**On the biaxial strain in the (0001) plane required for a given in-plane stress of CoRh (R-3m)**

The task is to find the biaxial strain in the (0001) plane at which the in-plane stress of CoRh (R-3m) reaches -7.8 GPa, within 1.0 GPa. This is answered by calculations with PBE in VASP. Runs are possible at -3, -1.5, +1.5 and +3 %, and at no intermediate or other setting.

Starting at +1.5 %, the calculation gives 6.4 GPa. With the value too high, the choice of the next setting follows from physics: more stretching needs more tensile stress. The run at -1.5 % gives -8.0 GPa. This lies within the tolerance of the target value, and no further runs are needed.